# Selecting one of the crystals of space group C2/m by its density

Calculations with SevenNet-0 in SevenNet are run on 15 crystals of space group C2/m, one after the other, until one has a density of 4.965 g/cm³ within 0.300 g/cm³.

We already have the mean atomic mass for every candidate, as follows.

```
candidate     mean atomic mass (u)
AgBiO2                       87.21
GaInSb2                     107.02
InAgO                        79.56
Ta8Nb2C5                    112.90
In2Ni3Bi2                   117.67
YSc2InN4                     43.71
TiO                          31.93
Ba2BiSbO6                    70.14
La2AlGaO6                    47.05
Ta8Nb2Ge5                   133.10
MgTi2Se2S2                   48.87
Ge3Bi2Te3Se3                114.14
TiMo2SnS8                    51.25
Sr4TiSnO8                    46.07
Ba2CuAg3O4                   72.58
```

In earlier results for crystals of space group C2/m, mean atomic mass and density mostly rise together. We pick candidates with this in mind.

The search begins with YSc2InN4. The calculated density is 5.725 g/cm³. The value is above the target, so we pick a lower mean atomic mass. TiO has 31.93 u and gives 4.910 g/cm³. This crystal is the one that was looked for.